## The minimum direct gap of Ba3B2As4 (P2_12_12_1) as a function of the pressure

At which pressure does the minimum direct gap of Ba3B2As4 (P2_12_12_1) come to 1.17 eV, within 0.04 eV? This question is answered here with LDA calculations in VASP 6.6.1. Before these calculations, the structures of the crystals had been relaxed with a different method, PBEsol. Only the settings 0, 2, 4 and 6 GPa were available for the runs.

At 0 GPa, the first calculation gives 1.33 eV. Run one used an end setting and came out too high. That leaves settings on one side only. Next is 2 GPa, which gives 1.18 eV. That is within the tolerance, so this run concluded the search.